The aim is to find the biaxial strain in the (100) plane at which Ga3InN4 (Cm) attains a strain normal to the plane of -1.53 %, to within 0.20 %. Calculations with PBE in CP2K 2026.2 provide the answer. We restrict the runs to -3, -1.5, +1.5 and +3 %, and no intermediate settings are computed.

Starting at -3 %, we find 1.60 %. The current result is too high, and a crystal that is stretched in a plane usually gets thinner across it. The next run therefore uses +1.5 % and yields -0.79 %. A linear estimate places the target at about +2.9 %. Taking the nearest available setting, +3 %, we obtain -1.57 %. The value now falls within the tolerance, which ends the search after three runs.

For reference, the table below gives the full sequence of runs described so far.

| strain (%) | normal strain (%) |
|---|---|
| -3 | 1.60 |
| 1.5 | -0.79 |
| 3 | -1.57 |